### Maximum zone-centre phonon frequency without LO shift among crystals of two elements

Which of 17 crystals of two elements has a maximum zone-centre phonon frequency without LO shift of 133.0 cm⁻¹, within a tolerance of 30.0 cm⁻¹? To answer this, the maximum zone-centre phonon frequency without LO shift is computed for each candidate in turn with PBE in VASP.

Each candidate's mean atomic mass has been determined previously and is shown below.

```
candidate    structure  mean atomic mass (u)
Ga2Cu           P4/mmm                  67.7
MgC2            I4/mmm                  16.1
SiGe              Amm2                  50.4
Al3Mo2          I4/mmm                  54.6
AgSe3            Im-3m                  86.2
RbF        zinc blende                  52.2
BeTe          wurtzite                  68.3
InTe            I4/mcm                 121.2
ZrZn2      cubic Laves                  74.0
Sc2O3            P-3m1                  27.6
ScB2            P6/mmm                  22.2
LaTe         rock salt                 133.3
Zr2Ag           I4/mmm                  96.8
NiRu            P4/mmm                  79.9
BP         zinc blende                  20.9
ScTe         rock salt                  86.3
ZrS2          fluorite                  51.8
```

Earlier results for crystals of two elements show that those with a higher mean atomic mass mostly have a lower maximum zone-centre phonon frequency without LO shift, and this tendency guides the choice of candidates.

For BP, the first candidate, the maximum zone-centre phonon frequency without LO shift is found to be 799.1 cm⁻¹.

Because this value is above the target, the next calculation concerns ZrZn2, whose mean atomic mass is higher, at 74.0 u. It returns 265.9 cm⁻¹.

Joining the last two results by a straight line indicates a mean atomic mass of roughly 87.2 u for the target. The nearest remaining candidate is ScTe (86.3 u), which gives 194.3 cm⁻¹.

The last two results, taken along a straight line, suggest a mean atomic mass near 96.8 u. Among those not yet calculated, Zr2Ag comes closest at 96.8 u. Its result is 196.8 cm⁻¹.

The calculation for Zr2Ag departs from the target rather than approaching it. This indicates that other factors besides the mean atomic mass play a part. The search goes on. Since the value exceeds the target, the search turns to a crystal with a higher mean atomic mass, namely InTe (121.2 u). The result is 175.8 cm⁻¹.

This result is too high, so a crystal with a higher mean atomic mass is taken next: LaTe, whose mean atomic mass is 133.3 u. It gives 146.1 cm⁻¹.

The value lies within the tolerance of the target, and the crystal sought has been identified after six runs.